Sought here is a crystal among 12 crystals of the NiAs type with a density of 8.54 g/cm³, within 0.50 g/cm³. Values come from PBEsol in the unnamed plane-wave code, one candidate at a time. The table below lists the mean atomic mass of each candidate, which is already known.

<table>
<tr><th>candidate</th><th>mean atomic mass (u)</th></tr>
<tr><td>TaN</td><td>97</td></tr>
<tr><td>CaO</td><td>28</td></tr>
<tr><td>IrO</td><td>104</td></tr>
<tr><td>BiN</td><td>111</td></tr>
<tr><td>NaCl</td><td>29</td></tr>
<tr><td>KBr</td><td>60</td></tr>
<tr><td>SrO</td><td>52</td></tr>
<tr><td>BaO</td><td>77</td></tr>
<tr><td>PtTe</td><td>161</td></tr>
<tr><td>GaN</td><td>42</td></tr>
<tr><td>NiSb</td><td>90</td></tr>
<tr><td>WS</td><td>108</td></tr>
</table>

Guiding the choice is a trend from earlier results for crystals of the NiAs type: those with a higher mean atomic mass mostly have a higher density.

Starting with PtTe gives 12.51 g/cm³.

Too high. Turning to a lower mean atomic mass, the next candidate is WS (108 u), which gives 12.73 g/cm³.

The result for WS moved away from the target, against the rule of thumb, so mean atomic mass is not all that counts. The search goes on. Since the result exceeds the target, KBr follows, with a lower mean atomic mass of 60 u, and yields 2.80 g/cm³.

Drawing a straight line through the last two points suggests a mean atomic mass of roughly 88 u, so NiSb (90 u) is next. It gives 8.89 g/cm³.

This is the crystal that was looked for. It meets 8.54 g/cm³, and the search needed four runs.